# Tuning the mean nearest-neighbour distance of TiAl (P4/mmm) through the strain along [001] under uniaxial stress

Our task concerns TiAl (P4/mmm). We look for the strain along [001] under uniaxial stress at which its mean nearest-neighbour distance is 2.8187 Å, within 0.0010 Å. The calculations use SCAN+rVV10 and run in VASP. Only the following settings can be chosen for a run: -1, -0.5, 0, +0.5 and +1 %.

The first run is at 0 %. It gives 2.8078 Å.

We are too low. A single run cannot show the right direction. The second run, at +0.5 %, gives 2.8029 Å.

From the last two runs, a linear estimate gives about −1.11 %. The nearest available setting is −1 %. It yields 2.8181 Å.

With 2.8181 Å at −1 %, we are within the tolerance. So −1 % is our result. The search needed three runs.